# Target band gap of Si2GeN4 (Pm): determination of the required biaxial strain in the (100) plane

Sought is the biaxial strain in the (100) plane at which Si2GeN4 (Pm) has a band gap of 4.010 eV, within 0.008 eV. Calculations with GFN1-xTB in tblite 0.8.0 are used. Runs are restricted to -1, -0.5, 0, +0.5 and +1 %, and no other settings can be used.

The calculation at 0 % yields 3.963 eV. The value is too low. To find which way to go, a run at +0.5 % is made, giving 3.923 eV. A straight line through the last two runs reaches the target at about −0.59 %. The nearest available setting is −0.5 %, which gives 3.991 eV. A linear estimate from the last two runs puts the target near −0.78 %. At −1 %, the closest setting available, 4.012 eV is obtained. This is within the tolerance, and the search ends.